**The Young's modulus of TaP (I4_1md) as a function of share of P replaced by As: search for the target value**

At which share of P replaced by As does the Young's modulus of TaP (I4_1md) come to 234.4 GPa, within 2.0 GPa? This is answered by PET-OMAD-S calculations carried out in UPET. The settings available for runs are limited to 0, 25, 50, 75 and 100 %.

A first run is made at 25 %, giving 265.9 GPa. The value is too high. To find which way to go, a run at 0 % is made, giving 276.8 GPa. From a straight line through the last two results, the target is expected at about 97 %. The run at 100 %, the nearest possible, gives 234.5 GPa. This result lies within the tolerance of the target value, so no further runs were made.